The volume per atom of ScAl2GaN4 (Cm) was calculated with VASP 6.6.1 at the PBEsol level for several values of the strain along [010] under uniaxial stress, until a value of 11.35 Å³ was reached within 0.01 Å³. Only the settings -4.5, -3, -1.5 and 0 % could be sampled in the calculations.

The first calculation, performed at 0 %, yielded 11.61 Å³. The value obtained so far was too high. Since stretching a crystal usually gives it more volume, the search moved to -1.5 %, which gave 11.53 Å³.

Linear estimation from the last two runs gives approximately -4.9 %. The calculation was therefore performed at -4.5 %, the nearest setting available, and gave 11.35 Å³. This result agrees with the target within the tolerance, so that no further runs were required.